Finding the pressure at which TaAlGe2O6 (Fm-3m) reaches a target volume per atom

The question addressed here is which pressure brings the volume per atom of TaAlGe2O6 (Fm-3m) to 11.199 Å³, to within 0.020 Å³, and it is answered by a series of PET-OMat-S calculations with UPET. Only the settings 0, 2, 4, 6 and 8 GPa are admissible in the runs, which means that the search proceeds over these values alone.

A first calculation at 0 GPa gives a value of 11.552 Å³. As the current result is too high and pressure lowers the volume per atom, the search continues on the side this indicates, with 4 GPa. That run gives 11.309 Å³. A straight line through the last two runs reaches the target at about 5.8 GPa. The nearest available setting is 6 GPa, and there the calculation gives 11.198 Å³. With this value inside the tolerance, the search is complete after three runs.